Among 10 films that contain potassium, the one with an ionisation energy of 7.5 eV, within 0.1 eV, was sought by calculating one candidate after another with HSE06@PBE in GPAW 26.7.0. The crystal structures used here had been relaxed beforehand with PBEsol. Earlier calculations give the band gap of every candidate, and these values are collected in the following table.

```
candidate           crystal structure                     film  band gap (eV)
KBiS2(11-20)                     R-3m                   10.2 Å            1.8
Rb2K3Bi5S10(11-20)                  –  10 Å, Rb at the surface            1.9
K4NaCl5(010)                     Immm                    6.2 Å            6.1
CsKS(110)                half-Heusler                    8.2 Å            2.5
KNaF2(11-20)                     R-3m                    5.2 Å            6.5
KInI2(010)                          –   12 Å, K at the surface            1.8
RbK2Cl3(110)                   I4/mmm                    9.5 Å            6.1
K4SeC4S3N4(010)                     –  13 Å, Se at the surface            5.1
KLaHf2O6(100)                   I-42m                   11.4 Å            5.5
K3Se2Cl3O7(010)                     –   8 Å, Se at the surface            3.5
```

For films that contain potassium, previous results indicate that the ionisation energy is mostly higher when the band gap is larger, and the search made use of this.

KInI2(010) is taken first, and its ionisation energy comes to 3.7 eV. As the result falls short of the target, KNaF2(11-20), with a larger band gap of 6.5 eV, is calculated next and gives 7.5 eV. This is the crystal that was sought, and the search ends here.